Data on CsTaS3 (P6_3mc): biaxial strain in the (0001) plane and the resulting density

The question is which biaxial strain in the (0001) plane gives CsTaS3 (P6_3mc) a density of 4.63 g/cm³, within 0.02 g/cm³. It is answered by calculations with r2SCAN, carried out in VASP 6.6.1. Calculations are available only at the following settings: -2, -1, 0, +1 and +2 %.

The first run, at 0 %, gives 4.73 g/cm³. It is known that stretching a crystal usually lowers its density. With the current value too high, the next run therefore uses +1 % and returns 4.64 g/cm³. That is close enough to 4.63 g/cm³, and no further runs are made. In total two runs were needed.